**Screening crystals of space group P3m1 for a desired bulk modulus**

Calculations with GFN1-xTB in tblite are made for one candidate after another, to find which of 10 crystals of space group P3m1 has a bulk modulus of 255.24 GPa within 5.00 GPa. From earlier calculations, the candidates have the following values of volume per atom.

```
candidate   volume per atom (Å³)
Al2Ga4As5N                21.338
Si2Ge3Sn                  24.712
AlGa3SbP3                 23.358
Si5Ge3PbC3                17.706
AlGaIn2P4                 24.009
NbSi5C6                   11.707
SiGe11                    24.133
SiC2                       9.434
Al8AsP7                   21.453
Ga5InAs6                  24.183
```

Within crystals of space group P3m1, earlier data show that crystals with a larger volume per atom mostly have a lower bulk modulus. This is used to direct the search.

First, SiGe11 is calculated, giving 70.17 GPa. This is too low, so a crystal with a smaller volume per atom is taken next: SiC2, whose volume per atom is 9.434 Å³. It gives 254.45 GPa. This crystal is the one sought, and the search ends here.